Screening crystals of space group Pm that contain selenium by lattice parameter b

This search goes through 10 crystals of space group Pm that contain selenium looking for a lattice parameter b of 4.514 Å within 0.020 Å. The lattice parameter b of each candidate comes from a separate PBE+D3(BJ) calculation in CP2K. Each candidate's mean atomic mass is available from the outset and is listed below.

| candidate | mean atomic mass (u) |
|---|---|
| Sn4TeSe2S5 | 76.7 |
| GaIn3Se4 | 91.3 |
| HgPb3Se4 | 142.3 |
| Zn4Te2SeS | 78.5 |
| Sb4TeSeS2I4 | 105.4 |
| In4SeS3 | 79.3 |
| Bi4Sb4Te5SeS6 | 111.6 |
| Cd3HgSe4 | 106.7 |
| Cd4TeSeS2 | 90.0 |
| Cd4Te2SeS | 102.0 |

For crystals of space group Pm that contain selenium, earlier calculations suggest that mean atomic mass and lattice parameter b tend to rise together. The choice of the next candidate follows this trend.

1. For Zn4Te2SeS, the first candidate, we get 4.113 Å.
2. The result is below the target. Next is Bi4Sb4Te5SeS6, whose mean atomic mass is higher at 111.6 u, and it comes out at 4.146 Å.
3. That is too low, so we move to a crystal with a higher mean atomic mass: HgPb3Se4, at 142.3 u. It gives 4.522 Å.

The result lies within the tolerance, which makes this crystal the answer.